For SrCaCu2Sb2 (P-3m1), the strain along [0001] under uniaxial stress giving a volume per atom of 25.319 Å³, within 0.030 Å³, is located through PBE calculations in VASP. Permitted settings for the runs are -2, -1, 0, +1 and +2 %. Intermediate values are not available.

The first run, at -2 %, gives 24.796 Å³.

Stretching a crystal usually gives it more volume. As the value is too low, -1 % is the next setting to try. It gives 24.971 Å³.

The last two runs, joined by a straight line, meet the target at roughly +1.0 %. The next run is at +1 %: 25.319 Å³.

That meets the target within the tolerance. The search stops here after three runs.

The following table summarizes each run in the sequence in which it was carried out.

```
strain (%)  volume per atom (Å³)
-2                        24.796
-1                        24.971
1                         25.319
```